The task is to find, among 8 crystals of space group Cc, the one with a formation energy of -1.602 eV/atom within 0.060 eV/atom. Calculations with PBE in CP2K 2026.2 treat the candidates one by one. For each candidate, the volume per atom is already known from earlier calculations:

| candidate | volume per atom (Å³) |
|---|---|
| Ga2SeS2 | 23.8 |
| AlAgSeS | 23.4 |
| Al2GaSb3 | 30.3 |
| Au2PbS3 | 35.0 |
| YAlGaN3 | 13.2 |
| Au2SiS3 | 26.8 |
| Ga2CdO4 | 14.1 |
| SiO2 | 15.5 |

Earlier results for crystals of space group Cc show that those with a larger volume per atom mostly have a higher formation energy. This guides the choice of candidates.

The search starts with Al2GaSb3, whose formation energy comes out at -0.174 eV/atom. Too high. A candidate with a smaller volume per atom follows, namely SiO2 at 15.5 Å³, and yields -2.710 eV/atom. The last two results, joined by a straight line, point to a volume per atom of about 22.0 Å³. AlAgSeS (23.4 Å³) lies nearest and gives -0.705 eV/atom. After three runs, the search stops with no crystal found. The results and the guiding rule give the wanted crystal a volume per atom between 15.5 Å³ and 23.4 Å³, yet none of the untried candidates lies there. AlAgSeS comes closest, with -0.705 eV/atom.